Target: a band gap of 3.961 eV for Mg3ZnSe4 (Cm), within 0.060 eV. Setting to vary: share of Se replaced by S. Each value is calculated with GLLB-SC in GPAW 26.7.0. The atomic positions and cells were first relaxed with r2SCAN. The available settings are 0, 25, 50, 75 and 100 %. No other values can be run.

We start at 50 %. The result is 4.141 eV.

The result lies above the target. To see which way to move, we run at 0 %. The value there is 3.748 eV.

A straight line through the last two runs reaches the target at about 27 %. The nearest available setting is 25 %. It gives 3.940 eV.

Close enough. The search stops after three runs.